## Strain along [11-20] under uniaxial stress as a handle on the uniaxial stress of CaSi2 (R-3m)

Which strain along [11-20] under uniaxial stress gives CaSi2 (R-3m) a uniaxial stress of -1.28 GPa, within 0.30 GPa? Calculations with PBEsol in Quantum ESPRESSO will tell us. The runs available to us cover -2.4, -1.2, +1.2 and +2.4 %, and nothing in between.

At +2.4 %, the first calculation comes out at 2.53 GPa. With the value too high, and given that more stretching needs more tensile stress, the next setting to try is +1.2 %. It gives 1.30 GPa. A straight line through the last two runs hits the target at about -1.3 %. The nearest available setting is -1.2 %, and there we get -1.45 GPa. Here the result is inside the tolerance, and the search is done after three runs.